Finding the pressure that gives Cu3Au (Cu3Au type) a chosen linear thermal expansion coefficient at 300 K

Calculations with PBEsol in Quantum ESPRESSO 7.5 locate the pressure at which the linear thermal expansion coefficient at 300 K of Cu3Au (Cu3Au type) comes to 11.3 ×10⁻⁶/K, accepting a deviation of 0.2 ×10⁻⁶/K. We compute this quantity only at 0, 4, 8 and 12 GPa.

The first run, at 4 GPa, gives 12.0 ×10⁻⁶/K. This is too high, and a single run does not show which way to go, so we add a second run at 8 GPa, which gives 10.8 ×10⁻⁶/K. Between 4 GPa and 8 GPa, two adjacent settings, the result passes through the target of 11.3 ×10⁻⁶/K without either run landing within the tolerance. The better of the two is 8 GPa, at 10.8 ×10⁻⁶/K. A linear estimate puts the crossing at roughly 6.3 GPa.